The biaxial strain in the (0001) plane is sought at which CuPt (R-3m) has a c-axis phonon-limited resistivity at 300 K of 5.35 μΩ cm, to within 0.07 μΩ cm. The c-axis phonon-limited resistivity at 300 K is calculated with PBEsol using the unnamed code. Runs can be performed at 0, +1, +2 and +3 %, and at no other setting.

The first run, at 0 %, gives 4.88 μΩ cm. The first run used the extreme setting at one end of the available range, and its value was already too low. Only settings on one side of it could therefore raise the value, and the next run used +2 %, which gave 5.83 μΩ cm. A straight line through the last two runs reaches the target at about +1.0 %. The nearest available setting is +1 %, which gives 5.34 μΩ cm. The result agrees with the target of 5.35 μΩ cm within the tolerance, so no further runs were made.